Finding a target band gap among crystals of space group P6/mmm

Among 11 crystals of space group P6/mmm, one with a band gap of 2.943 eV (tolerance 0.100 eV) is wanted. Candidates are calculated singly with HSE06 in VASP 6.6.1. Before these calculations, all structures had been relaxed with PBEsol.

Known values of the mean atomic mass for the candidates:

| candidate | mean atomic mass (u) |
|---|---|
| Li3N | 8.7 |
| CoPb | 133.1 |
| Y2O3 | 45.2 |
| Gd2O3 | 72.5 |
| WSe3 | 105.2 |
| Sc2O3 | 27.6 |
| BaSi2 | 64.5 |
| FeGe | 64.2 |
| WS3 | 70.0 |
| Li3As | 23.9 |
| LaH2F | 40.0 |

For crystals of space group P6/mmm, earlier results link a higher mean atomic mass to a smaller band gap in most cases. This trend guides which candidate is tried next.

The search begins with WSe3, whose band gap is 0.000 eV.

Below the target, so the search turns to a lower mean atomic mass. Sc2O3, at 27.6 u, yields 3.011 eV.

With this result, the sought crystal is found and the search is complete.